We searched for the biaxial strain in the (001) plane that brought the band gap of MgZnO2 (Pm) to 2.092 eV, within 0.008 eV, using PBE calculations performed with VASP. The grid of settings comprised -1, -0.5, 0, +0.5 and +1 % only.

Starting at 0 %, we obtained 2.155 eV. Since the value was above the target and one run gave no indication of direction, a second calculation was performed at +0.5 %, yielding 2.117 eV.

According to a linear estimate based on the last two runs, the target lay at about +0.83 %. The next run was therefore made at +1 %, giving 2.078 eV. Between +0.5 % and +1 %, two adjacent settings, the results enclosed the target of 2.092 eV, but neither came within the tolerance. The closer of the two was +1 %, which gave 2.078 eV. By linear interpolation, the target would be reached at about +0.82 %.